Searching sheets that contain bromine for a crystal with a given minimum direct gap

We calculate the minimum direct gap of 8 sheets that contain bromine one by one with rev-vdW-DF2 in Quantum ESPRESSO 7.5 until one reaches 2.935 eV within 0.070 eV.

For each candidate, the mean nearest-neighbour distance is already known from earlier calculations:

```
candidate                     form  mean nearest-neighbour distance (Å)
PbBr2         parallel, Br over Pb                               3.0570
InBr3                 single layer                               2.7128
PbIBr                 single layer                               3.1241
CdBr2      turned 180°, Br over Cd                               2.7988
GePbPBr                   2 layers                               2.6484
PbBrF                 single layer                               2.7540
Ge2PBr                    2 layers                               2.4986
SnPbBr4                   2 layers                               3.0197
```

For sheets that contain bromine, earlier results show that the minimum direct gap mostly rises with the mean nearest-neighbour distance, with a larger mean nearest-neighbour distance giving a larger minimum direct gap. This steers the search.

The search begins with GePbPBr. Its minimum direct gap is 0.965 eV. The result is too low, so we move to a crystal with a larger mean nearest-neighbour distance: PbIBr, with 3.1241 Å. It gives 2.992 eV. This crystal meets the criterion, and the search closes.